YB2 (P6/mmm): volume per atom against biaxial strain in the (0001) plane

At which biaxial strain in the (0001) plane does the volume per atom of YB2 (P6/mmm) reach 11.679 Å³, within 0.030 Å³? Calculations with r2SCAN in the unnamed plane-wave code answer this. Runs are possible only at -3.6, -2.4, -1.2 and 0 %.

First run: at 0 %, the value is 12.145 Å³. So far the result is too high. Since stretching a crystal usually gives it more volume, the next run uses −1.2 %. The result is 11.916 Å³. A straight line through the last two runs reaches the target at about −2.4 %. The nearest available setting is −2.4 %. It gives 11.695 Å³. This falls within the tolerance of the target value, 11.679 Å³. The search ends after three runs.

The runs appear below in the order in which they were carried out.

```
strain (%)  volume per atom (Å³)
0                         12.145
−1.2                      11.916
−2.4                      11.695
```